## Finding the biaxial strain in the (0001) plane that gives Si5GeN8 (R-3m) the wanted maximum zone-centre phonon frequency without LO shift

Here we search for the biaxial strain in the (0001) plane that gives Si5GeN8 (R-3m) a maximum zone-centre phonon frequency without LO shift of 891.21 cm⁻¹, within 4.00 cm⁻¹. Each run is a calculation with PBEsol in VASP. Only the settings -1.5, -0.75, 0, +0.75 and +1.5 % can be used for the runs, so we have to pick from this list.

At 0 %, the first calculation gives 927.50 cm⁻¹. Since the value is too high and we do not yet know which way to go, we add a run at −1.5 %, which gives 966.21 cm⁻¹. A straight line through the last two runs reaches the target at about +1.41 %. The nearest setting available is +1.5 %, and it gives 891.61 cm⁻¹. That is close enough to the target of 891.21 cm⁻¹, so the search stops here after three runs.

Below you will find all of the runs above, listed in the order in which they were done.

```
strain (%)  max. phonon at Γ, no LO shift (cm⁻¹)
0                                         927.50
−1.5                                      966.21
1.5                                       891.61
```